Crystals of two elements: identification of a crystal with a specified density

A crystal with a density of 11.85 g/cm³ (tolerance 0.30 g/cm³) is sought among 13 crystals of two elements. Each candidate is calculated in turn, using PBE in VASP 6.6.1. Known mean atomic masses of the candidates:

| candidate | structure | mean atomic mass (u) |
|---|---|---|
| GaSe4 | Pm-3m | 77.12 |
| Hf8H | I-4m2 | 158.77 |
| PtSb3 | Cu3Au type | 140.09 |
| PtF2 | I4_1/amd | 77.69 |
| TiB4 | P6/mmm | 18.22 |
| AlNi2 | Cmcm | 48.12 |
| CaAs2 | Pmmm | 63.31 |
| Co8Si15 | R3m | 38.81 |
| TaSi | NiAs type | 104.52 |
| Hf2Nb | cubic Laves | 149.96 |
| V2W | R-3m | 95.24 |
| AlC2 | Cmme | 17.00 |
| Sn5As3 | P4/mmm | 102.29 |

Among crystals of two elements, earlier results indicate that a higher mean atomic mass mostly goes with a higher density. The choice of candidates was guided by this. The first candidate is Co8Si15. Its density comes out as 4.86 g/cm³. Below target, hence a candidate with a higher mean atomic mass: PtSb3 (mean atomic mass 140.09 u) gives 9.87 g/cm³. Since the result is too low, Hf8H follows, its mean atomic mass being higher at 158.77 u. It gives 12.88 g/cm³. From a straight line through the latest two points, a mean atomic mass of about 152.38 u is expected. Hf2Nb (149.96 u) is calculated next: 11.69 g/cm³. The crystal sought is therefore this one. No further candidates were examined.